Objective: find the pressure at which the change in volume per atom of CuPt (P4/mmm) reaches -0.863 % within 0.100 %. Each run is a CHGNet 0.3.0 calculation in the chgnet package. Runs are available only at the following settings: 1.5, 3, 4.5 and 6 GPa.

At 3 GPa, the calculated value is -1.486 %. Since the value falls short of the target and a single point gives no slope, a run at 4.5 GPa follows. Result: -2.123 %. A straight line through the two most recent results crosses the target at approximately 1.5 GPa. Calculated at 1.5 GPa: -0.829 %. This value lies within the tolerance around the target of -0.863 %, so the search stops here.